At which thickness of a film with (110) faces does the minimum direct gap of CdSe (zinc blende) reach 2.228 eV, within 0.020 eV? Calculations with HSE06 in VASP 6.6.1 answer this question. All calculations use structures relaxed beforehand with PBE. Only the following settings are available for the runs: 6.6, 8.7, 10.9 and 13.1 Å.

With the first setting, 13.1 Å, the value is 1.997 eV.

A value that is too low, from a first run at an extreme setting, leaves settings on one side only. Next in line was 8.7 Å, which gave 2.231 eV. With this, the search is complete after two runs.